One at a time, 10 crystals with the Heusler structure are calculated with PBEsol in VASP 6.6.1 until one gives a density of 10.52 g/cm³ within 0.30 g/cm³.

Below, the candidates are listed with their known mean atomic mass.

| candidate | mean atomic mass (u) |
|---|---|
| Ga2CoRu | 75 |
| MgSc2Al | 35 |
| TiNbSi2 | 49 |
| NbAlFe2 | 58 |
| Ca2LiIn | 50 |
| CdAg2Pb | 134 |
| LiPd2Si | 62 |
| MnAg2Sn | 97 |
| AlCo2Ag | 63 |
| BeAlCo2 | 38 |

Among crystals with the Heusler structure, a higher mean atomic mass has mostly gone with a higher density in earlier results. The choice of candidates follows this trend. We begin with BeAlCo2, obtaining 6.41 g/cm³. Next is Ga2CoRu, whose mean atomic mass of 75 u is higher. Its result is 9.95 g/cm³. A higher mean atomic mass is needed, and MnAg2Sn (97 u) is calculated next, returning 9.15 g/cm³. Against expectation, MnAg2Sn moves the result away from the target, so more than mean atomic mass is at work. The search proceeds. Since the value is too low, CdAg2Pb is tried next, having a higher mean atomic mass of 134 u. It yields 10.71 g/cm³. With this, the crystal sought is found after four runs.